Among 8 crystals with the zinc-blende structure, which one has a minimum direct gap of 3.25 eV (within 0.08 eV)? We compute candidates singly with RPBE+D3 in GPAW.

For each candidate, the table gives the volume per atom known from earlier calculations.

```
candidate	volume per atom (Å³)
AlP	20.7
SiC	10.5
InP	26.1
ZnSe	22.8
BP	11.7
GaP	21.1
AlAs	23.2
BAs	13.9
```

Among crystals with the zinc-blende structure, a larger volume per atom mostly goes with a smaller minimum direct gap, according to earlier results. This guides our choice of candidates. First we compute InP and find a minimum direct gap of 0.64 eV. Too low, so we turn to a smaller volume per atom and pick BAs (13.9 Å³). The result is 3.27 eV. With this the target 3.25 eV is reached, and this crystal is our answer. The search uses two runs.